Among films that contain silicon, a crystal with the wanted minimum direct gap

Which of these 10 films that contain silicon has a minimum direct gap of 0.7 eV, to within 0.1 eV? We work through them one at a time with PBEsol in Quantum ESPRESSO 7.5.

Earlier calculations give the mean nearest-neighbour distance for each candidate, as listed below.

| candidate | crystal structure | film | mean nearest-neighbour distance (Å) |
|---|---|---|---|
| Hf3SiO8(100) | Cmmm | 9.9 Å | 1.9042 |
| SnGeSiC(11-20) | P3m1 | 7.4 Å | 2.0453 |
| Li2CdSiO4(100) | C2/m | 4.8 Å | 1.8741 |
| ZnSiO3(001) | C2/m | 11.0 Å | 1.7685 |
| MgSiO3(100) | C2/m | 20.7 Å | 1.7747 |
| ZrSiO4(110) | F-43m | 5.8 Å | 1.6727 |
| Al2SiGeO7(010) | Cm | 7.8 Å | 1.7221 |
| ZrSi3O8(010) | Cmmm | 9.5 Å | 1.7747 |
| Y2Si2O7(110) | C2/m | 16.1 Å | 1.7401 |
| Si2GeC(11-20) | P3m1 | 3.4 Å | 1.9202 |

A useful guide for films that contain silicon: in earlier results, a larger mean nearest-neighbour distance mostly came with a smaller minimum direct gap. We choose candidates with this in mind.

Our first calculation is for MgSiO3(100): 3.4 eV. Too high. The next candidate is SnGeSiC(11-20), with a larger mean nearest-neighbour distance of 2.0453 Å, and it gives 0.3 eV. Too low. The next candidate is Si2GeC(11-20), with a smaller mean nearest-neighbour distance of 1.9202 Å, and it gives 0.6 eV. The result lies within the tolerance, so this crystal is the one we wanted.